Calculations with PET-MAD-S 1.6, performed in UPET for one candidate at a time, are used to find which of 13 crystals of space group P3m1 has a Debye temperature of 352.6 K to within 20.0 K.

For all candidates, the mean atomic mass is available in advance, as shown below.

```
candidate    mean atomic mass (u)
Cu6TeSeS4                      60
Nb4As3C                        76
InB3N4                         25
Cd4TeSeS2                      90
In6PN5                         66
TaSi3Ge2C2                     54
Cd4SeS3                        78
Cu4TeSeS2                      66
Al2PN                          25
CuAuPdSn2                     121
Zr3Mo3C2N4                     53
AgIrRuMo                      124
Zn3Hg3Se2S4                    90
```

Among crystals of space group P3m1, a higher mean atomic mass has in earlier results mostly gone with a lower Debye temperature, and the selection is guided accordingly. The first calculation, for AgIrRuMo, gives 320.0 K. The value is below the target. A lower mean atomic mass is therefore sought, and CuAuPdSn2 (121 u) is calculated next, giving 169.1 K. The value obtained for CuAuPdSn2 runs counter to the rule of thumb and lies further from the target. Other influences besides the mean atomic mass are thus at work, and the search goes on. Since the result is too low, the search moves to a lower mean atomic mass. The candidate Cd4TeSeS2, whose mean atomic mass is 90 u, gives 190.2 K. Since the result is too low, the search moves to a lower mean atomic mass. The candidate In6PN5, whose mean atomic mass is 66 u, gives 340.2 K. The target is met by In6PN5, whose calculated value is 340.2 K.